We search 8 crystals that contain silicon for one with an effective electron mass of 0.512 mₑ within 0.020 mₑ, calculating effective electron mass with r2SCAN-L in VASP 6.6.1 for one candidate at a time. Earlier calculations give the band gap of each candidate:

```
candidate           band gap (eV)
SnSiO4 (P6_3)                3.28
CaSiF6 (Fm-3m)               7.80
SiSn3O8 (P3)                 2.50
SiGeSn2O8 (I-4m2)            1.96
Si3SnO8 (P3)                 3.67
Ti2SiGeO8 (I-4m2)            2.74
HfTi2SiC4 (P3m1)             0.81
Ga2CdSiAs4 (I-42m)           0.56
```

Earlier results for crystals that contain silicon show that a larger band gap mostly accompanies a larger effective electron mass. This trend guides the choice of candidates. The search starts with SnSiO4: 0.595 mₑ. The next candidate, SiSn3O8, has a smaller band gap of 2.50 eV, chosen because the last result was too high. Its result is 0.499 mₑ. As this result lies within tolerance of the target value, this crystal is the one sought.